We look for the share of Ba replaced by Sr that gives Ba2ZrSnO6 (P4/mmm) a mean nearest-neighbour distance of 2.233 Å, within 0.001 Å, using rigid-ion Morse calculations in LAMMPS. Keep in mind that calculations are possible at 0, 25, 50, 75 and 100 % only.

Starting at 75 %, the result is 2.219 Å. This is too low, and a single run does not show which way to go, so a second run is made at 50 %. It gives 2.229 Å. Further along the same way, at 0 %, the result is 2.242 Å. Taking a straight line through the last two points, the target falls at about 35 %. Running at the nearest setting, 25 %, gives 2.233 Å. That is close enough to 2.233 Å to lie within the tolerance, so the search stops after four runs.